At which biaxial strain in the (0001) plane does the density of WMoN2 (P3m1) come to 12.434 g/cm³, within 0.010 g/cm³? Calculations with PET-MAD-S 1.6, run in UPET, are used to answer this. Calculations are possible at 0, +0.5, +1 and +1.5 % and at no other setting.

The search begins at 0 %, which gives 12.686 g/cm³.

So far the result is too high. It is known that stretching a crystal usually lowers its density. The next setting was therefore +0.5 %, which gave 12.598 g/cm³.

A straight line through the last two runs reaches the target at about +1.43 %. The nearest available setting, +1.5 %, gives 12.435 g/cm³.

The target is reached within the tolerance, and the search is stopped.